The search varies the strain along [11-20] under uniaxial stress until the transverse strain of Zr5AgSb3 (P6_3/mcm) matches -0.39 % within 0.04 %, using PBE in VASP. Only the settings -1.6, -0.8, +0.8 and +1.6 % are available for this search.

The first run, at -1.6 %, gives 0.41 %.

So far the result is too high, and a crystal that is stretched in one direction usually shrinks across it. The next run therefore uses -0.8 % and yields 0.20 %.

By a linear estimate from the last two runs, the target lies at about +1.45 %. At the nearest setting, +1.6 %, the result is -0.38 %.

This lies within the tolerance, so the search stops here.